Search over 9 magnesium-doped crystals that contain tellurium for a change in volume per atom of −1.680 %, within 0.100 %. Method: PET-OMat-S. Program: UPET. One candidate per run.

From earlier calculations, the candidates have the following values of distance to the site's neighbours.

| candidate | crystal structure | defect | mean distance to neighbours (Å) |
|---|---|---|---|
| GaCuTe2 | R3m | Mg-doped, cell of 28 atoms | 2.793 |
| Ga2Ag2TeSe3 | Fmm2 | Mg-doped, cell of 32 atoms | 2.643 |
| NaSc2AgTe2Se2 | P4/mmm | Mg-doped, cell of 32 atoms | 2.850 |
| CuAgHgSnTe4 | I-4 | Mg-doped, cell of 40 atoms | 2.815 |
| GeTe | R3m | Mg-doped, cell of 32 atoms | 3.043 |
| Cd4HgTe5 | R3m | Mg-doped, cell of 30 atoms | 2.830 |
| CdCu2SnTe4 | I-42m | Mg-doped, cell of 32 atoms | 2.809 |
| GaInTe2 | I4/mcm | Mg-doped, cell of 32 atoms | 2.819 |
| PbTe | rock salt | Mg-doped, cell of 32 atoms | 3.110 |

For magnesium-doped crystals that contain tellurium, earlier results indicate that the change in volume per atom is mostly smaller where the distance to the site's neighbours is larger. The search uses this to decide which candidate to try.

Starting with Mg-doped NaSc2AgTe2Se2 gives a change in volume per atom of 0.206 %.

Too high. Next is a crystal with a larger distance to the site's neighbours, Mg-doped GeTe at 3.043 Å. Result: −0.367 %.

This is too high. The next candidate is Mg-doped PbTe, whose distance to the site's neighbours is larger, at 3.110 Å. It gives −1.723 %.

This is the crystal searched for. The search ends.